A search among crystals of space group P4/mmm for a prescribed volume per atom

The question addressed here is which of 11 crystals of space group P4/mmm has a volume per atom of 28.763 Å³, within 0.800 Å³. The volume per atom is calculated with PBE in the unnamed plane-wave code, one candidate at a time.

Prior to the search, the mean atomic mass of each candidate is known. These values are given below.

| candidate | mean atomic mass (u) |
|---|---|
| La3LuO2 | 103.95 |
| MoH6 | 14.57 |
| Sr4AuN3 | 73.68 |
| Rh | 102.91 |
| MoGe5 | 76.52 |
| Ga4SeS | 64.99 |
| KCl | 37.27 |
| CrSn | 85.35 |
| LaNiI | 108.17 |
| CoNiO2 | 37.41 |
| SrVHO2 | 34.31 |

Within crystals of space group P4/mmm, earlier results show a larger volume per atom mostly accompanying a higher mean atomic mass, which guides the selection.

The search begins with Ga4SeS, which gives 26.263 Å³.

Since the value is too low, a candidate with a higher mean atomic mass follows, namely Sr4AuN3 with 73.68 u. The calculation gives 25.086 Å³.

Contrary to expectation from the rule of thumb, the result for Sr4AuN3 moved away from the target. The mean atomic mass is thus only a partial guide, and the search goes on. Since the value is too low, a candidate with a higher mean atomic mass follows, namely CrSn with 85.35 u. The calculation gives 18.053 Å³.

The result for CrSn does not follow the rule of thumb, as it moved away from the target. The mean atomic mass is therefore not all that matters, and the search is continued. Since the value is too low, a candidate with a higher mean atomic mass follows, namely LaNiI with 108.17 u. The calculation gives 28.323 Å³.

The result matches the target of 28.763 Å³, so this is the crystal that was looked for.